## Zn2SeS (P3m1): setting the volume per atom through the choice of biaxial strain in the (0001) plane

Which biaxial strain in the (0001) plane brings the volume per atom of Zn2SeS (P3m1) to 20.82 Å³, within 0.06 Å³? Calculations with Stillinger-Weber in LAMMPS can answer this. Please keep in mind that only -2.4, -1.2, 0, +1.2 and +2.4 % can be computed. Intermediate settings are not accessible.

At +1.2 %, the calculation gives 21.66 Å³.

At this point the result is too high. It is known that stretching a crystal usually gives it more volume, so the search moves to 0 %. This gives 21.36 Å³.

A straight line through the last two runs reaches the target at about -2.2 %. The nearest available setting is -2.4 %, which gave 20.79 Å³.

This agrees with 20.82 Å³ within the tolerance, so no further runs are needed.

For completeness, the runs are listed here in the order in which they were done.

| strain (%) | volume per atom (Å³) |
|---|---|
| 1.2 | 21.66 |
| 0 | 21.36 |
| -2.4 | 20.79 |